The aim is to find the strain along [001] under uniaxial stress at which AlGaIn2As4 (P-42m) has a minimum direct gap of 0.16 eV, within 0.01 eV. Each run is a PBEsol calculation in GPAW. All calculations start from structures previously relaxed with r2SCAN. No settings other than -0.8, 0, +0.8 and +1.6 % can be run.

A first calculation at 0 % yields 0.23 eV. This is above the target. One run does not show which way to go, so a second run is made at +0.8 %. It gives 0.19 eV.

From the last two runs, a linear estimate gives roughly +1.40 %. The closest setting that can be used is +1.6 %. It yields 0.16 eV. With 0.16 eV at +1.6 %, the target is met after three runs.